Here the aim is to adjust the share of Ni replaced by Co until the formation energy of Ni3AuSn4 (P2/m) comes within 0.01 eV/atom of -0.12 eV/atom. Each run is a calculation with PBEsol in VASP 6.6.1. It should be kept in mind that runs are possible at 0, 33.3, 66.7 and 100 % and at no other settings.

Our starting point is 33.3 %, which gives -0.24 eV/atom. So far the result is too low. To find out which direction raises it, we try 66.7 % and obtain -0.17 eV/atom. Assuming a straight line through the two most recent points, we expect the target at about 91 %. The run at 100 %, the nearest available setting, gives -0.12 eV/atom. Since this value is close enough to the target of -0.12 eV/atom, the search is complete. It took three runs.